# Which crystal fits? A target effective hole mass among crystals that contain tellurium

The task is to find a crystal among 12 crystals that contain tellurium whose effective hole mass is 0.65 mₑ. A deviation of 0.07 mₑ is allowed. We calculate one candidate after another with HSE06+D3 in VASP 6.6.1.

We start from known values. The table shows the minimum direct gap of each candidate, taken from earlier calculations.

```
candidate    structure  minimum direct gap (eV)
PTeH2C8F3          P-1                    1.797
TeH5C5N3           P-1                    2.094
InSiTe3          P-31m                    1.321
Bi6Te3Se4S2        P-1                    1.556
Bi2Te3             R3m                    0.710
TeH27C17           P-1                    2.981
YSiTe3           P-31m                    1.728
In2TeSe          P-3m1                    0.968
Te2C              Pnma                    1.843
Te2C          P4_2/mnm                    2.354
La2Te2S           R-3m                    1.900
TeH6C8            P2_1                    2.777
```

Earlier data on crystals that contain tellurium help here. In these, the effective hole mass is mostly larger where the minimum direct gap is larger. This tells us which candidate to try.

1. We start with PTeH2C8F3. The result is 1.45 mₑ.
2. The result is above the target. The next candidate should have a smaller minimum direct gap. We take In2TeSe, whose minimum direct gap is 0.968 eV. It gives 0.23 mₑ.
3. The last two results give a linear estimate. The target should lie at a minimum direct gap of about 1.253 eV. Among those left, InSiTe3 is closest at 1.321 eV. It yields 0.39 mₑ.
4. The last result is too low. We therefore try Bi6Te3Se4S2, whose minimum direct gap of 1.556 eV is larger. This gives 0.66 mₑ.

Bi6Te3Se4S2 meets the target with 0.66 mₑ. The search took four runs.